For Pb4SeS3 (Pmmm), the question is at which share of S replaced by Te the lattice parameter b reaches 6.235 Å, within 0.020 Å. Calculations with SevenNet-0 in SevenNet answer it one run at a time. Only the following settings can be computed: 0, 33.3, 66.7 and 100 %.

The first run, at 100 %, gives 6.497 Å. The first run already used a setting at one end of the available range, and its result came out too high. That leaves only settings on one side to try, so the next run uses 33.3 %. It gives 6.221 Å. The target of 6.235 Å has now been reached closely enough, and the search finishes after two runs.